In this example, the share of As replaced by Sb is sought at which the formation energy of Al2Ga4As3P3 (Cm) reaches -0.425 eV/atom, within 0.008 eV/atom. The question is answered by calculations with PBE in VASP. The choice of settings is limited, since a run can be set up only at 0, 33.3, 66.7 and 100 %.

First, the calculation is run at 66.7 %, giving -0.312 eV/atom. Since the value is too high and the right direction is not yet known, a second run is made at 100 %. This gives -0.257 eV/atom. The last step was in the wrong direction. For this reason the next calculation is made at 33.3 %, on the other side, and -0.368 eV/atom is found. The value has moved towards the target, but not far enough. So the setting is moved further in the same direction, to 0 %, where -0.427 eV/atom is obtained. This is within the tolerance, so the search is complete.